We sought, among 14 crystals that contain barium, a crystal with a formation energy of -1.63 eV/atom to within 0.10 eV/atom. Candidates were calculated one after another with PBE using VASP.

The volume per atom of each candidate, known from earlier calculations, is listed in the following table.

```
candidate,structure,volume per atom (Å³)
Ba8Sb2AsP,Amm2,41.37
BaTiAl2O6,R-3,13.87
Ba3CdP2O,P4/mmm,32.81
BaTiS3,P6_3/mmc,23.46
BaCdSb2,I4/mmm,32.72
Ba3As4P2I4,P3m1,39.36
BaSr2Ti3O9,Cmmm,12.54
Ba2La3Ni3Si4,P-62m,24.96
BaMn2O3,Cmmm,15.96
Ba2SrSn3O9,P-3m1,14.43
BaCaZrTiO6,F-43m,13.47
BaZnNi,Pnma,24.35
BaSrLiReO6,F-43m,13.16
Ba4Sn3PbO12,Im-3m,15.14
```

Earlier results establish a tendency within crystals that contain barium: those with a larger volume per atom mostly have a higher formation energy. The candidates were chosen with this in mind.

The search started with BaTiAl2O6, whose formation energy comes out as -3.00 eV/atom. As the result falls short of the target, we turned to a crystal with a larger volume per atom, namely Ba2La3Ni3Si4 (24.96 Å³), which yields -0.48 eV/atom. The value lies above the target. The next candidate, Ba2SrSn3O9, has a smaller volume per atom of 14.43 Å³ and gives -2.17 eV/atom. Fitting a straight line to the last two points, the target corresponds to a volume per atom near 17.79 Å³. BaMn2O3, at 15.96 Å³, is the nearest candidate left and yields -1.78 eV/atom. With the value below the target, the search moved to BaTiS3, a crystal with a larger volume per atom (23.46 Å³), which gives -1.66 eV/atom. The result lies within the tolerance, and this crystal is therefore the one sought.